Calculations with r2SCAN in the unnamed plane-wave code were run one candidate at a time to find which of 9 crystals that contain zinc gives a bulk modulus of 151.2 GPa within 3.0 GPa.

Previously calculated mean nearest-neighbour distances of the candidates are listed below.

```
candidate   structure  mean nearest-neighbour distance (Å)
Zn2GaPN4          I-4                                1.786
Zn2Ge3           C2/m                                2.618
Zn2CdO3        Cmc2_1                                2.005
Cu2ZnSnS4       I-42m                                2.320
ZnCuAgSnS4        I-4                                2.349
ZnAg2SnS4       I-42m                                2.411
ZnCdO2             Cm                                2.021
ZnS         rock salt                                2.531
ZnO          wurtzite                                1.970
```

The choice was guided by earlier results for crystals that contain zinc, among which a larger mean nearest-neighbour distance mostly went with a lower bulk modulus.

ZnCuAgSnS4 was calculated first. Its bulk modulus came out at 69.8 GPa.

The value was below the target. Zn2GaPN4 followed, with a smaller mean nearest-neighbour distance of 1.786 Å, and yielded 200.1 GPa.

A linear estimate from the last two results placed the target near a mean nearest-neighbour distance of 1.997 Å. The closest remaining candidate, Zn2CdO3 at 2.005 Å, returned 134.8 GPa.

Drawing a straight line through the last two points gave a mean nearest-neighbour distance of about 1.950 Å. ZnO, with 1.970 Å, was nearest among those left and yielded 150.1 GPa.

This crystal matched the requirement, and the search ended after four runs.